Which of 10 crystals that contain indium has a minimum direct gap of 2.741 eV, within 0.090 eV? I calculated the minimum direct gap with r2SCAN+rVV10 in VASP 6.6.1, one candidate at a time. Before these calculations, I had relaxed the crystal structures with PBE+D3(BJ).

Each candidate's mean atomic mass was available before the search:

```
candidate,structure,mean atomic mass (u)
InSbTeSe2,R3m,104
InS,P-6m2,73
InClO,Pmmn,55
In2BrClO2,Pmm2,63
In3TeSeS,Cm,97
GaInTe2,Pm,110
InB3P2N2,Imm2,30
InSb3Se6,R3m,95
Ga3In5Se6S2,P3m1,83
Ga3InSe2S2,P3m1,68
```

Earlier results for crystals that contain indium show that those with a higher mean atomic mass mostly have a smaller minimum direct gap, and I used this to guide my choice.

I started with In3TeSeS, which gives 0.688 eV. Falling short of the target, I turned to a crystal with a lower mean atomic mass, InClO at 55 u. It gives 3.176 eV. Fitting a straight line to the last two results suggests a mean atomic mass of about 62 u. The nearest remaining candidate, In2BrClO2 with 63 u, gives 2.704 eV. That meets the target of 2.741 eV, so this crystal is the one.